# Locating the share of Pb replaced by Sn at which MgPbSe2 (R-3m) reaches a set band gap

For MgPbSe2 (R-3m), we look for the share of Pb replaced by Sn at which the band gap equals 0.402 eV to within 0.020 eV. Each run uses PBEsol in Quantum ESPRESSO 7.5. All crystals entered the calculations in structures previously relaxed with PBE. Runs are possible only at 0, 33.3, 66.7 and 100 %, so the answer is limited to these settings.

We start at 33.3 % and obtain 0.574 eV. Too high, but a single run does not tell us the direction. At 66.7 % the result is 0.482 eV. A linear estimate from the last two runs puts the target near 96 %. We run at 100 %, the closest available setting, and obtain 0.388 eV. The result is close enough to 0.402 eV, and no further runs are needed.

All runs so far are collected below in the order they were carried out.

<table>
<tr><th>share replaced (%)</th><th>band gap (eV)</th></tr>
<tr><td>33.3</td><td>0.574</td></tr>
<tr><td>66.7</td><td>0.482</td></tr>
<tr><td>100</td><td>0.388</td></tr>
</table>